### Tuning the density of Si5SnN8 (Pm) by share of Si replaced by Ge

I look for the share of Si replaced by Ge that gives Si5SnN8 (Pm) a density of 4.3 g/cm³, within 0.1 g/cm³. Method: HSE06, run in the unnamed plane-wave code. I have no settings other than 0, 40, 60, 80 and 100 % to work with.

The first run, at 100 %, gives 5.4 g/cm³. Since the first run sat at an extreme setting and gave too high a value, only one direction is left to search. The next run used 80 %. It gave 5.2 g/cm³. Right direction, but not far enough. I go on to 60 %. It gives 4.9 g/cm³. Right way, too small a step. I try 40 %, which gives 4.6 g/cm³. Still short of the target. I move further, to 0 %: 3.9 g/cm³. The results for 0 % and 40 % lie on either side of 4.3 g/cm³, and these two settings are neighbours. Both are outside the tolerance, so the search stops here. 40 % comes closest, with 4.6 g/cm³. A linear estimate gives 23 % for the target.